The search looked for a band gap of 2.553 eV, within 0.200 eV, among 9 crystals of three elements. Each candidate was calculated in turn in GPAW at the HSE06@PBE level. Before these calculations, all structures had been relaxed with r2SCAN.

The mean atomic mass was already known for each candidate and is listed below.

```
candidate         mean atomic mass (u)
Sr2Br2O (Cmmm)                   70.21
Cs3AuGe4 (Pmmn)                 110.78
BaPbO3 (Imma)                    78.51
Li5AgTe3 (P-62m)                 58.37
YAlO3 (P6_3/mmc)                 32.78
BiSI (Pnma)                     122.65
Cs4TeSe5 (Cm)                   105.41
Sr2ZrO4 (I4/mmm)                 47.21
K4Br2O (I4/mmm)                  47.46
```

Earlier results for crystals of three elements showed that those with a higher mean atomic mass mostly had a smaller band gap, and this guided the choice of candidates. For the first candidate, Li5AgTe3, the result was 0.832 eV. To raise the value, YAlO3 was calculated next, its mean atomic mass being 32.78 u and thus lower. The result was 5.404 eV. Taking a linear estimate through the two latest results, the target corresponded to a mean atomic mass of about 48.74 u. K4Br2O came nearest with 47.46 u and gave 2.482 eV. This was the crystal sought, and the search ended after three runs.